Task: search 8 crystals of two elements for a density of 9.4 g/cm³ within 0.2 g/cm³, running HSE12s+SOC in the unnamed plane-wave code for one candidate at a time.

For each candidate, the mean atomic mass is given:

| candidate | mean atomic mass (u) |
|---|---|
| MoP (NiAs type) | 63 |
| ZrSi2 (Cmcm) | 49 |
| MoN (P6_3mc) | 55 |
| MoAs (NiAs type) | 85 |
| TiSi2 (Cmcm) | 35 |
| TaSi2 (Cmcm) | 79 |
| MoC (NiAs type) | 54 |
| ScSi2 (Cmcm) | 34 |

Use the trend found earlier for crystals of two elements: a higher mean atomic mass mostly means a higher density.

Calculating MoC first yields a density of 8.8 g/cm³.

Since the value is too low, MoN follows, its mean atomic mass being higher at 55 u. It yields 9.4 g/cm³.

The search ends here: this crystal is the one sought, after two runs.